## The ionisation energy of BeTe (zinc blende) as a function of thickness of a film with (110) faces

The aim is the thickness of a film with (110) faces that brings the ionisation energy of BeTe (zinc blende) to 5.55 eV within 0.01 eV. The calculations use LAK in VASP. Prior to these calculations, the structures were relaxed with PBEsol. Calculations are available only at 6, 7.9, 9.9 and 11.9 Å.

The first run, at 9.9 Å, gives 5.41 eV. The value is too low. One run cannot indicate the direction, so we add a second run at 7.9 Å, which gives 5.47 eV.

The last step went the right way, yet not far enough. A further run at 6 Å gives 5.56 eV. This result lies within the tolerance, which ends the search after three runs.